**A target band gap sought within crystals of space group P-6m2 that contain oxygen**

From a set of 10 crystals of space group P-6m2 that contain oxygen, a crystal with a band gap of 2.45 eV (tolerance 0.10 eV) is sought. The calculations are carried out with HSE06 in VASP, for one candidate at a time. The table below shows the formation energy of each candidate, as obtained in earlier calculations.

| candidate | formation energy (eV/atom) |
|---|---|
| Mg5ZnO6 | −2.5819 |
| Mg5HgO6 | −2.2519 |
| Al2CuAgO4 | −2.1488 |
| Na3LiC2O6 | −1.7640 |
| Mg5CdO6 | −2.4375 |
| Ga2CuAgO4 | −1.3901 |
| Y2CuAgO4 | −2.5108 |
| AlGaAg2O4 | −1.6820 |
| Sc2CuAgO4 | −2.5063 |
| CuAgBi2O4 | −0.7646 |

The search is guided by earlier results for crystals of space group P-6m2 that contain oxygen: in these, a higher formation energy is mostly accompanied by a smaller band gap.

Calculated first, Y2CuAgO4 gives a band gap of 3.44 eV. With the value too high, Al2CuAgO4 is chosen next for its higher formation energy of −2.1488 eV/atom. The calculation returns 2.45 eV. This lies within the tolerance around the target of 2.45 eV, so this crystal is the one sought. The search required two runs.